## Minimum direct gap as a selection criterion for crystals of space group R3

From a set of 10 crystals of space group R3, a crystal with a minimum direct gap of 2.999 eV is sought, with a tolerance of 0.070 eV. The minimum direct gap is computed for one candidate at a time using LDA in GPAW. The geometries were taken from an earlier relaxation carried out with PBE. For all candidates, the mean atomic mass is available in advance. The values are as follows.

| candidate | mean atomic mass (u) |
|---|---|
| Li2ZrMoO6 | 29.70 |
| MgZnSiGeO6 | 28.64 |
| NaLiTa2O6 | 48.78 |
| KLiTa2O6 | 50.39 |
| Sc3GaO6 | 30.06 |
| Sc2AlGaO6 | 28.26 |
| ScAl2GaO6 | 26.46 |
| Sc3AlO6 | 25.78 |
| Sc3InO6 | 34.57 |
| Mg2ZrGeO6 | 30.85 |

Previous calculations on crystals of space group R3 show a tendency for the minimum direct gap to be smaller when the mean atomic mass is higher. This tendency informs the choice of the next candidate.

For Sc3InO6, the first crystal considered, the calculation gives 3.679 eV.

Being above the target, this result points to a crystal with a higher mean atomic mass. NaLiTa2O6, whose mean atomic mass is 48.78 u, gives 3.251 eV.

As the result is too high, a candidate with a higher mean atomic mass is taken next. For KLiTa2O6 (50.39 u), the calculation gives 2.569 eV.

After three runs, the workflow stops with no result in the required range. The selection rule, applied to the values computed so far, indicates a mean atomic mass between 48.78 u and 50.39 u for the wanted crystal. None of the candidates not yet computed lies in this range. The value closest to it is 3.251 eV, obtained for NaLiTa2O6.